We look for the share of P replaced by Sb that brings the shear modulus of Al3In3As2P4 (Cm) to 29.3 GPa (tolerance 0.4 GPa), calculating with MACE-MPA-0+D3(BJ) in MACE 0.3.16. The choice is limited to 25, 50, 75 and 100 %. Settings in between can't be run.

A first run at 50 % comes out at 26.5 GPa.
That falls short of the target. A second run at 25 % should show the direction, and it gives 29.5 GPa.
That matches 29.3 GPa within the tolerance, so no more runs are needed.